## Target lattice parameter b for RbPbI2Br (Pmmm): a scan over pressure

The target is a lattice parameter b of 5.565 Å for RbPbI2Br (Pmmm), with a tolerance of 0.020 Å. The setting varied is the pressure. Each run uses revTPSS in VASP. The set of possible settings was limited to 0, 1.5, 3 and 6 GPa.

At 0 GPa, the calculation yields 5.836 Å. The value obtained so far is too high. Since pressure usually shortens the lattice parameters, the search moves to 3 GPa. This run gives 5.634 Å. The last change helped but was not enough. The next setting is 6 GPa, which gives 5.511 Å. Neither 3 GPa nor 6 GPa gives a result within the tolerance. Their results lie on opposite sides of the target of 5.565 Å. The closest value is 5.511 Å, from 6 GPa. Linear interpolation between them gives approximately 4.7 GPa.